This search covers 10 films with (11-20) faces. The target is an electron affinity of 3.371 eV, within 0.040 eV, calculated with r2SCAN+D3(BJ) in the unnamed plane-wave code for one candidate at a time. Structural relaxation had been carried out earlier with r2SCAN, not with the method of these calculations.

The band gap of every candidate is known from previous calculations and is tabulated as follows.

\begin{tabular}{lrrr}
\hline
candidate & crystal structure & film & band gap (eV) \\
\hline
Ga3InSb2As2(11-20) & P3m1 & 10.7 Å & 0.89 \\
ScGa3C3(11-20) & P-6m2 & 8.6 Å & 0.55 \\
ZnCdSeS(11-20) & R3m & 10.0 Å & 1.98 \\
In3AsP2(11-20) & P3m1 & 6.4 Å & 0.87 \\
Zn5Te4Se(11-20) & R3m & 6.4 Å & 2.00 \\
Zn2Cd3Se2S3(11-20) & R3m & 8.1 Å & 2.14 \\
CdSnO3(11-20) & R-3 & 5.5 Å & 1.83 \\
LuGaO3(11-20) & R3c & 5.4 Å & 3.23 \\
In5P3N2(11-20) & R3m & 7.8 Å & 0.88 \\
ZnCdTe2(11-20) & P3m1 & 8.8 Å & 2.25 \\
\hline
\end{tabular}

Previous calculations on films with (11-20) faces show a tendency for the electron affinity to be smaller when the band gap is larger, and this informs the selection.

The search begins with Ga3InSb2As2(11-20). Its electron affinity is calculated as 4.006 eV. The result exceeds the target, so the search turns to a larger band gap. With CdSnO3(11-20), whose band gap is 1.83 eV, the value is 5.036 eV. Against the rule of thumb, CdSnO3(11-20) lies further from the target. Other factors besides the band gap evidently play a part, and the search goes on. As the value is above the target, LuGaO3(11-20) is tried next, having a larger band gap (3.23 eV). It yields 3.351 eV. This lies within the tolerance of the target, and the crystal is the one looked for. The search ends after three runs.